We seek, among 11 films with (11-20) faces, one with an ionisation energy of 5.60 eV (tolerance 0.05 eV). Candidates are calculated one by one with RPBE in SIESTA. The geometries used here come from relaxations with PBE. For reference, earlier calculations provide the band gap of every candidate:

| candidate | crystal structure | film | band gap (eV) |
|---|---|---|---|
| MgZn4Te5(11-20) | R3m | 8.8 Å | 2.208 |
| Mg2ZnHgTe4(11-20) | R3m | 4.6 Å | 2.496 |
| YAlO3(11-20) | R-3c | 8.0 Å | 3.972 |
| Ga2AsP(11-20) | R3m | 6.0 Å | 0.459 |
| AlIn4As5(11-20) | R3m | 8.6 Å | 1.151 |
| ZnS(11-20) | P6_3mc | 9.6 Å | 2.943 |
| LaGaO3(11-20) | R-3c | 5.6 Å | 2.991 |
| Cd2HgSeS2(11-20) | P3m1 | 8.5 Å | 1.512 |
| Zn5Se2S3(11-20) | R3m | 7.9 Å | 2.731 |
| Cd5Se4S(11-20) | R3m | 8.7 Å | 1.671 |
| Mg2Cd2TeSe3(11-20) | P3m1 | 4.4 Å | 2.828 |

For films with (11-20) faces, earlier results show the ionisation energy is mostly higher where the band gap is larger. That points the way.

1. We begin with YAlO3(11-20), which gives 6.13 eV.
2. Too high. We therefore take Zn5Se2S3(11-20), whose band gap is smaller (2.731 eV), and obtain 6.02 eV.
3. Above target, so the next candidate has a smaller band gap. This is Cd5Se4S(11-20), at 1.671 eV, giving 5.74 eV.
4. A straight line through the last two results puts the target at a band gap of about 1.141 eV. Of those left, AlIn4As5(11-20) is nearest (1.151 eV) and gives 4.83 eV.
5. The linear estimate for the band gap is about 1.591 eV. The nearest candidate left is Cd2HgSeS2(11-20) (1.512 eV), giving 5.57 eV.

That is close enough to the target, so this crystal is the answer.